This section determines the strain along [111] under uniaxial stress at which ScAl2 (cubic Laves) attains a volume per atom of 18.268 Å³, within 0.020 Å³, using PBE calculations carried out in VASP 6.6.1. Calculations are available at -1.5, -0.75, 0, +0.75 and +1.5 % and at no other settings.

A first calculation is made at 0 % and returns 18.199 Å³.

It is known that stretching a crystal usually gives it more volume. Given a value that is too low, the search turns to +1.5 %, where the result is 18.358 Å³.

The linear estimate from the last two runs is about +0.65 %, and the nearest available setting, +0.75 %, yields 18.278 Å³.

That is close enough to the target of 18.268 Å³, so no further run is needed.

In the table below, the runs are listed once more, in the order in which they were performed.

```
strain (%)	volume per atom (Å³)
0	18.199
1.5	18.358
0.75	18.278
```